Dependence of the density of ScTaO4 (Cmmm) on the strain along [010] under uniaxial stress

The question is at which strain along [010] under uniaxial stress the density of ScTaO4 (Cmmm) reaches 6.825 g/cm³, within 0.010 g/cm³. Calculations with PBEsol in VASP provide the answer. Only the settings -2, -1, 0, +1 and +2 % can be examined, as the runs are restricted to these values.

The value obtained at 0 %, the starting point, is 6.780 g/cm³. It is known that stretching a crystal usually lowers its density. As the result so far was too low, the search continued with -2 %, yielding 6.881 g/cm³.

According to a linear estimate from the last two runs, the target lies near -0.9 %. At -1 %, the nearest setting available, the calculation yields 6.831 g/cm³. With 6.831 g/cm³ at -1 %, the value agrees with the target of 6.825 g/cm³, which completes the search.